# Target mean nearest-neighbour distance within crystals that contain phosphorus

We want a crystal with a mean nearest-neighbour distance of 3.146 Å, within 0.010 Å, from a list of 12 crystals that contain phosphorus. Method: r2SCAN+SOC, program: unnamed code, one candidate per run.

We already have the mean atomic mass for all candidates, listed here:

```
candidate  structure  mean atomic mass (u)
TaNbP2          Pmma                    84
Ba3P        P6_3/mcm                   111
Al2In2P3N       Pmm2                    49
Mo2P3          P-6m2                    57
TaNbP2            Cm                    84
In4SbAsP2        R3m                    90
Ga3Sb2P         Imm2                    81
NbP          WC type                    62
Ga2PN         P4/mmm                    46
YRu2P2        I4/mmm                    71
TaP          WC type                   106
Ga3SbAsP        P3m1                    73
```

Earlier work on crystals that contain phosphorus suggests a rule of thumb: where the mean atomic mass is higher, the mean nearest-neighbour distance is mostly larger too. We follow it here.

We started with Ga3Sb2P. Its mean nearest-neighbour distance comes out at 2.464 Å. Too low, so we chose Ba3P, with a higher mean atomic mass of 111 u. It gives 3.142 Å. This one fits 3.146 Å within the tolerance, so the search ends here after two runs.